For MoTeSe (single layer), which biaxial strain in its plane gives a maximum zone-centre phonon frequency without LO shift of 309 cm⁻¹, within 1 cm⁻¹? We answer this with calculations in GPAW, using PBE. A run may be requested at 0, +1.2, +2.4 and +4.8 %, but not at any other setting.

At +1.2 %, the starting point, the result is 312 cm⁻¹. That is too high, and one run does not show which way to go, so a second run is made at +2.4 %. It gives 309 cm⁻¹. The result falls within the tolerance, so no further runs are needed. In all, two runs were made.